Our goal here is a band gap of 0.751 eV for TiWO5 (Pmn2_1), within 0.020 eV. We vary the pressure and calculate each setting with PBEsol in CP2K 2026.2. Before these calculations, we relax the crystal structures with a different method, r2SCAN. The settings we can actually compute are 0, 5, 10 and 15 GPa, and that is the full list.

Our first try is at 0 GPa, and it comes out at 1.114 eV.
Starting at an end of the range, we get a value that is too high. That leaves one direction to search in. 10 GPa comes next and gives 0.801 eV.
We move in the right direction, just not far enough. Next comes 15 GPa, and it gives 0.753 eV.
That is within the tolerance, so we stop here after three runs.

Below, the runs appear in the order we made them, each one as described above.

| pressure (GPa) | band gap (eV) |
|---|---|
| 0 | 1.114 |
| 10 | 0.801 |
| 15 | 0.753 |